Sought is a crystal among 12 crystals that contain chlorine whose minimum direct gap lies within 0.200 eV of 1.916 eV. Calculations use r2SCAN+D3(BJ) in GPAW, one candidate after another.

Already available for every candidate is its mean atomic mass:

```
candidate    structure  mean atomic mass (u)
MgCl2             Pmma                 31.74
LiCl         CsCl type                 21.20
CaMg2Cl6          C2/m                 33.49
BeCl2        CdI2 type                 26.64
ZnCd2Cl6         P-3m1                 55.88
PCl3              P6_3                 34.33
AgBiCl2O          Cmcm                 80.75
LiBiSCl2          Cmcm                 63.78
NaAg3Cl4         P-43m                 61.05
SbI3Cl8            P-1                 65.51
Sn2AsPCl2           Pm                 69.04
Mg3Bi2S2Cl8       C2/m                 55.91
```

Guide for the choice: in earlier results for crystals that contain chlorine, the minimum direct gap is mostly smaller where the mean atomic mass is higher.

The first candidate is MgCl2, with a minimum direct gap of 5.237 eV. The result lies above the target, so LiBiSCl2, whose mean atomic mass is higher at 63.78 u, is tried. It gives 2.808 eV. From the last two results, a linear estimate points to a mean atomic mass of about 75.55 u. Of the remaining crystals, AgBiCl2O, at 80.75 u, is nearest. It gives 1.645 eV. To bring the value up, Sn2AsPCl2 is taken next, since its mean atomic mass is lower (69.04 u). The result is 1.841 eV. This is the crystal that was looked for, so the search ends here.